### Which pressure gives FeCuP (P-62m) the mean nearest-neighbour distance we want

So for FeCuP (P-62m), we're looking for the pressure where the mean nearest-neighbour distance comes out at 2.266 Å, within 0.001 Å. The runs are MACE-MPA-0, done in MACE 0.3.16. The choices are 0, 2, 4 and 6 GPa. Those are the only settings we can run.

At 6 GPa, the result is 2.260 Å. That's our starting point. So far the value is too low. We know that pressure usually brings the atoms closer together. So the next setting is 4 GPa. It gives 2.266 Å. Close enough to 2.266 Å. We can stop.